### SiGe (wurtzite): the share of Si replaced by Ga that gives the wanted distance to the site's neighbours

The aim is a distance to the site's neighbours of 2.482 Å for SiGe (wurtzite), within 0.004 Å. The share of Si replaced by Ga required is searched for with PBEsol in GPAW. Calculations are available for 0, 5.56, 12.5 and 25 % only.

The search is started at 12.5 %, which gives 2.432 Å. With the value too low and only one run available, the direction is unknown. A second run is therefore made at 25 %, giving 2.480 Å. With this, the tolerance is satisfied. In total, two runs were made.